For Ti2C (R-3m), the Fermi velocity depends on the biaxial strain in the (10-10) plane. The aim is a Fermi velocity of 2.984 ×10⁵ m/s, within 0.005 ×10⁵ m/s. We calculate it with PBEsol in VASP 6.6.1. Calculations are available only at the following settings: -1.5, -1, -0.5 and 0 %.

We begin at 0 %. The result is 2.950 ×10⁵ m/s. The value from the first run is too low. That run used the outermost setting, so nothing lies further in that direction. We therefore turn to −0.5 %, and obtain 2.981 ×10⁵ m/s. This lies within the tolerance of the target, so the search ends.